The aim was to find the strain along a shortest lattice vector under uniaxial stress at which the density of states near the Fermi level of ReWS4 (single layer) reached 0.523 states/eV per atom within 0.006 states/eV per atom. This was determined from PBEsol calculations in VASP. The grid of settings comprised -1, 0, +1 and +2 % only.

At 0 %, the initial calculation yielded 0.483 states/eV per atom. A second run was needed to determine the direction, because the value was too low. At +1 % it gave 0.522 states/eV per atom. This agreed with the target of 0.523 states/eV per atom within the tolerance, and no more runs were needed after two runs.